This memo records a search for the biaxial strain in the (111) plane at which CeN (rock salt) has an in-plane stress of -1.6 GPa, within 0.3 GPa, using r2SCAN in VASP. Runs are available only at the following settings: -1, -0.5, +0.5 and +1 %.

At +0.5 %, the first result is 1.4 GPa. More stretching needs more tensile stress. With the value too high, this points to -0.5 % as the next setting. Result: -1.4 GPa. The target of -1.6 GPa is met within tolerance, and the search stops here.